**Setting the volume per atom of BAs (zinc blende) by share of As replaced by Sb**

Calculations with PBEsol in VASP were run to find the share of As replaced by Sb that brings the volume per atom of BAs (zinc blende) to 17.9 Å³, within 0.2 Å³. At present, runs can be set up at 0, 33.3, 66.7, 83.3 and 100 % only.

A first run at 0 % results in 13.6 Å³. A value that is too low, from a first run at an extreme setting, leaves settings on one side only. Next in line was 33.3 %, which gave 15.0 Å³. Right direction, not far enough. Going further, to 83.3 %, gives 17.2 Å³. The last two runs, joined by a straight line, point to about 99 %. Taking the nearest setting, 100 %, gives 17.9 Å³. Since the result falls within the tolerance of the target, the search ends.